In-plane stress of Sn3TeSe5 (R3) as a function of biaxial strain in the (0001) plane

The task is to locate the biaxial strain in the (0001) plane for which the in-plane stress of Sn3TeSe5 (R3) equals 0.722 GPa, with a tolerance of 0.100 GPa. All runs use rVV10 in the unnamed plane-wave code. Calculations are available only at -1.5, -0.75, +0.75 and +1.5 %, so the question can be answered only for these settings.

Starting at -1.5 %, the calculation returns -1.379 GPa.

Given that more stretching needs more tensile stress, and that the present value is too low, the setting -0.75 % follows. Its result is -0.656 GPa.

A straight line through the last two runs reaches the target at about +0.68 %. The nearest available setting is +0.75 %, which gives 0.427 GPa.

According to a linear estimate from the last two runs, the target lies at about +1.16 %. A run at the nearest available setting, +1.5 %, gives 0.960 GPa.

The target 0.722 GPa falls between the results for +0.75 % and +1.5 %, which are adjacent settings. Both miss the tolerance. Closest: +1.5 %, at 0.960 GPa. A straight line between the two results crosses the target near +1.17 %.

All calculations made in the course of the search appear in the following table, in chronological order.

| strain (%) | in-plane stress (GPa) |
|---|---|
| -1.5 | -1.379 |
| -0.75 | -0.656 |
| 0.75 | 0.427 |
| 1.5 | 0.960 |